## Worked example: which biaxial strain in the (10-10) plane yields the wanted in-plane stress for CuCSN (P6_3mc)

We want the biaxial strain in the (10-10) plane at which CuCSN (P6_3mc) has an in-plane stress of 1.165 GPa. A deviation of up to 0.100 GPa is acceptable. The calculations use PBEsol in the unnamed plane-wave code. Runs are possible only at the settings -1, -0.5, +0.5 and +1 %.

At -0.5 %, the calculation gives -0.719 GPa. Physics helps here: more stretching needs more tensile stress. The current value is too low. So we move to +0.5 %. Its result is 0.709 GPa. The linear estimate is +0.82 %. Of the available settings, +1 % is nearest. It yields 1.414 GPa. The results for +0.5 % and +1 % lie on either side of 1.165 GPa. These two settings are neighbours. Neither is within the tolerance. We therefore keep +1 %, whose result is 1.414 GPa. The target would be reached at about +0.82 % on a straight line between them.